### Finding the biaxial strain in the (001) plane that gives Al2GaBAs4 (P-42m) the wanted minimum direct gap

For Al2GaBAs4 (P-42m), I searched for the biaxial strain in the (001) plane that gives a minimum direct gap of 0.74 eV, within 0.03 eV. The runs used PBEsol in VASP. I can only run it at -1.2, 0, +1.2 and +2.4 %.

At 0 %, the first result is 0.94 eV. The value is above the target. With a single run the direction is unclear, so I tried +2.4 %. That gives 0.55 eV. From the last two runs, a linear estimate gives about +1.2 %. The closest available choice is +1.2 %. The result there is 0.74 eV. That is within the tolerance, so the search stops here.

The table below lists every run in the order it was done.

```
strain (%)	minimum direct gap (eV)
0	0.94
2.4	0.55
1.2	0.74
```